Lattice parameter a of MoC (WC type) as a function of pressure

This section searches for the pressure that gives MoC (WC type) a lattice parameter a of 2.911 Å, with a tolerance of 0.002 Å. All runs use RPBE, as implemented in SIESTA. The available settings are limited to 0, 3, 6, 9 and 12 GPa.

At 12 GPa, the first run yields 2.892 Å.

So far the value is too low. The next setting, 6 GPa, is chosen on the side indicated by the fact that pressure usually shortens the lattice parameters, and it gives 2.908 Å.

Moving further in the same direction, to 0 GPa, gives 2.927 Å.

The target lies between the results at 0 GPa and 6 GPa, so the next run is at 3 GPa, between the two. It gives 2.917 Å.

Since 2.911 Å falls between the results for the neighbouring settings 3 GPa and 6 GPa, and neither result is within the tolerance, no setting is accepted. The closest is 6 GPa, with 2.908 Å. A straight line through both results meets the target at about 5.0 GPa.

The complete sequence of runs described above is given in the following table.

| pressure (GPa) | a (Å) |
|---|---|
| 12 | 2.892 |
| 6 | 2.908 |
| 0 | 2.927 |
| 3 | 2.917 |